The electronic permittivity of GaCuO2 (R-3m) as a function of pressure, with a search for a target value

I look for the pressure at which the electronic permittivity of GaCuO2 (R-3m) comes to 5.96, within 0.01, using PBEsol in VASP. The available settings are 0, 2.5, 5, 7.5 and 10 GPa, and I have no runs between them.

The first run, at 0 GPa, gives 5.93.

The first run uses the setting at one end of the range and gives a value that is too low. Only settings on one side remain, so 5 GPa comes next. It gives 5.98.

A straight line through the last two runs reaches the target at about 3.0 GPa. The nearest available setting is 2.5 GPa, which gives 5.96.

This is within the tolerance, so I stopped after three runs.